## AlAgS2 (I-42d): minimum direct gap as a function of biaxial strain in the (100) plane

For AlAgS2 (I-42d), the biaxial strain in the (100) plane was sought at which the minimum direct gap equalled 2.98 eV to within 0.01 eV. The minimum direct gap was calculated with B1WC using VASP. Before these calculations, the structures were relaxed with HSE06. The calculations were restricted to -2, -1, 0, +1 and +2 %, and no other settings were available.

The search began at -1 %, where the result was 3.06 eV.

This was higher than the target. A single result did not show in which direction to move, so the calculation was repeated at +1 %, which gave 3.01 eV.

From a linear estimate based on the last two runs, the target was expected at about +2.2 %. The next run, at +2 %, gave 2.98 eV.

The value was within the tolerance, so the search concluded after three runs.